### Which of the crystals that contain calcium has the target effective hole mass?

The aim is to find, among 9 crystals that contain calcium, one whose effective hole mass is 0.47 mₑ to within 0.04 mₑ. Each candidate is calculated in turn with r2SCAN, using VASP. From earlier calculations, the minimum direct gap is already known for every candidate:

| candidate | minimum direct gap (eV) |
|---|---|
| CaSiAs2 (I-42d) | 1.78 |
| CaZnO2 (P-6m2) | 1.70 |
| CaMgS2 (P4/mmm) | 2.98 |
| Ca3V2O8 (C2/m) | 3.99 |
| RbCa2AsSe (I-4m2) | 1.14 |
| CaMg2As2 (P-3m1) | 2.33 |
| SrCa2AsN (P4/mmm) | 0.65 |
| BaSrCa2Sb2O (I4mm) | 0.98 |
| CaZr2PbO6 (Cmmm) | 3.43 |

Among crystals that contain calcium, a larger minimum direct gap has mostly gone with a larger effective hole mass in earlier results. We use that to guide the choice.

To start, we calculate CaZr2PbO6 and get 0.53 mₑ. The value lies above the target, and CaMgS2, whose minimum direct gap of 2.98 eV is smaller, is tried next. The result is 0.49 mₑ. So this is the one, and no further candidates need checking.